Finding the thickness of a film with (10-11) faces at which ZrB2 (P6/mmm) reaches a target mean nearest-neighbour distance

Calculations with PBEsol in the unnamed code are used to determine the thickness of a film with (10-11) faces at which the mean nearest-neighbour distance of ZrB2 (P6/mmm) equals 2.0217 Å, within a tolerance of 0.0010 Å. The setup permits calculations at 6.5, 8.6, 10.8 and 12.9 Å, and no other values can be chosen.

At 10.8 Å, the calculation yields 2.0154 Å. The value is below the target, and one run alone does not indicate the direction of change. A second run at 8.6 Å gives 2.0045 Å. Since the previous step led away from the target, the next calculation is made at 12.9 Å, with the result 2.0212 Å. The result falls within the tolerance, and the search stops after three runs.

The table below lists all runs described above, in the order in which they were carried out.

\begin{tabular}{lr}
\hline
thickness (Å) & mean nearest-neighbour distance (Å) \\
\hline
10.8 & 2.0154 \\
8.6 & 2.0045 \\
12.9 & 2.0212 \\
\hline
\end{tabular}